On the biaxial strain in the (10-10) plane required for a given strain normal to the plane of SiC (P6_3mc)

The aim was a strain normal to the plane of -0.4 % for SiC (P6_3mc), to within 0.1 %, by adjusting the biaxial strain in the (10-10) plane. The calculations used r2SCAN+D3(BJ) in the unnamed plane-wave code. Please keep in mind that only -3, -1.5, +1.5 and +3 % can be computed. Intermediate settings are not accessible.

At -1.5 %, the calculation gives 0.5 %. Because a crystal that is stretched in a plane usually gets thinner across it, and the current value is too high, the appropriate next step is +1.5 %. The run there gives -0.4 %. This lies within the tolerance, so the search ends here.